ZrHfTaS6 (single layer): finding the biaxial strain in its plane that gives the wanted density of states near the Fermi level

Here we look for a biaxial strain in its plane that brings the density of states near the Fermi level of ZrHfTaS6 (single layer) to 0.365 states/eV per atom. The tolerance is 0.005 states/eV per atom. The runs use r2SCAN in VASP. Pick from -1.2, 0, +1.2 and +2.4 %. Those are the only settings we can run.

At -1.2 %, the first run gives 0.308 states/eV per atom. The first run sat at one end of the settings, and the value was too low. There is nowhere to go but the other way. So the next run uses 0 %, which gives 0.333 states/eV per atom.

From the last two runs, a linear estimate puts the target at about +1.5 %. We take +1.2 %, the closest available. It gives 0.365 states/eV per atom. This is close enough to the target of 0.365 states/eV per atom, and we stop after three runs.